Our candidates are 11 films that contain calcium. The goal is an ionisation energy of 4.64 eV, within 0.10 eV. Each calculation uses PBEsol in GPAW and covers one crystal. First, the band gap of every candidate. Earlier calculations give these values:

| candidate | crystal structure | film | band gap (eV) |
|---|---|---|---|
| CaYAsS(110) | P4/mmm | 8.5 Å | 0.3 |
| CaMgO4(001) | P2_1/c | 10.3 Å | 3.1 |
| Ba2Ca3Cl10(001) | – | 10 Å, Ba at the surface | 4.2 |
| SrCaSbI(110) | P4/mmm | 13.2 Å | 0.3 |
| Rb2CaH3Br(001) | – | 15 Å, Br at the surface | 3.4 |
| CaMoO4(001) | I4_1/a | 5.7 Å | 3.7 |
| CaMgTe2(110) | – | 9 Å, Mg at the surface | 0.9 |
| Ca2SbCl(11-20) | P3m1 | 11.4 Å | 1.2 |
| Ca4SbAsO(100) | I4mm | 9.1 Å | 0.3 |
| Ca3BN3(110) | P4/mmm | 12.5 Å | 0.7 |
| CaBe2As2(11-20) | P-3m1 | 3.9 Å | 1.9 |

To choose, we use what earlier results show for films that contain calcium. Those with a larger band gap mostly have a higher ionisation energy as well.

We begin with SrCaSbI(110) and get 3.56 eV.

We are below the target. So we look for a larger band gap. Ca2SbCl(11-20), at 1.2 eV, gives 3.99 eV.

That is too low. So next we pick a crystal with a larger band gap: CaBe2As2(11-20), at 1.9 eV. It gives 4.54 eV.

So the search ends here, after three runs. This is the crystal we wanted.